Objective: an effective hole mass of 0.60 mₑ ± 0.03 mₑ among 11 crystals that contain selenium. Method: LDA in GPAW 26.7.0, one candidate per run. Relaxation of the structures had been done separately with rVV10.

Starting point: minimum direct gap per candidate, from earlier calculations.

```
candidate   structure  minimum direct gap (eV)
Ge4Te2SeS          Pm                      0.7
GeSnSeS            Pm                      0.8
Mo2SeS3          P3m1                      1.1
WMo3Se8         P-6m2                      1.2
PtSn2Se3S3         Cm                      0.8
W2SeS3           P3m1                      1.3
Mo4Te3Se4S         Pm                      0.8
Ge3SnSe2S2         Pm                      1.1
Sn3Se2S4        P-3m1                      0.7
Pb4TeSeS2          Pm                      0.4
Sn4TeSeS2          Pm                      0.7
```

The choice of candidates follows a trend seen earlier for crystals that contain selenium. Where the minimum direct gap is larger, the effective hole mass is mostly larger as well.

1. Pb4TeSeS2 is calculated first and gives 0.21 mₑ.
2. This is too low, so a crystal with a larger minimum direct gap is next: GeSnSeS, with 0.8 eV. It gives 0.61 mₑ.

The value agrees with 0.60 mₑ within tolerance, which identifies this crystal as the one being searched for.